Suppose we need a crystal with a band gap of 2.259 eV, within 0.100 eV, and we have 14 crystals that contain boron to choose from. The band gap is calculated with LDA in GPAW 26.7.0, one candidate at a time. It is important to know that the atomic positions and cell shapes came from an earlier relaxation with rev-vdW-DF2.

The table below gives the mean atomic mass of each candidate, a value we already know before the search begins.

| candidate | mean atomic mass (u) |
|---|---|
| GaIn2B3N6 (P-6) | 35 |
| AlB2N3 (Amm2) | 15 |
| BN (wurtzite) | 12 |
| B2SbN (P-6m2) | 39 |
| B2PN (Pmm2) | 17 |
| AlB5P6 (Amm2) | 22 |
| AlGaB2N4 (P3m1) | 22 |
| InBN2 (R32) | 38 |
| B3SbN2 (P31m) | 30 |
| BSbN2 (Pmmn) | 40 |
| B3PN2 (Cm) | 15 |
| AlB3N4 (P-6m2) | 14 |
| B3SbN4 (P-6m2) | 26 |
| AlB3N4 (Pm) | 14 |

Earlier work on crystals that contain boron shows a trend that helps here, since a higher mean atomic mass tends to come with a smaller band gap. Following this trend, we can pick the next candidate more sensibly.

Our first choice is AlGaB2N4. Its band gap turns out to be 0.000 eV. The result is too low. Following our rule, we turn to BN, which has a lower mean atomic mass of 12 u, and obtain 5.267 eV. Estimate by straight line: mean atomic mass ≈ 18 u. Next B2PN (17 u): 1.210 eV. That falls short of the target, so we move to a lower mean atomic mass and calculate AlB3N4 (P-6m2) (14 u). The result is 2.285 eV. This crystal therefore meets the target of 2.259 eV within the tolerance, and the search stops after four runs.